For Sr4ZrTi3O12 (Pmmm), we search for the biaxial strain in the (010) plane that gives a volume per atom of 12.48 Å³, with a tolerance of 0.02 Å³. The calculations use PET-MAD-S 1.6 in UPET. The settings we are able to run are -0.5, 0, +0.5 and +1 %, and no others.

Starting at 0 %, we obtain 12.51 Å³. The result so far is too high. Since stretching a crystal usually gives it more volume, the next run uses -0.5 %, which gives 12.43 Å³. Here the search runs out of settings. 12.48 Å³ lies between what -0.5 % and 0 % give, but both results are outside the tolerance. The nearer one comes from 0 %, with 12.51 Å³. A straight line between the two results suggests about -0.19 % as the setting that would reach the target.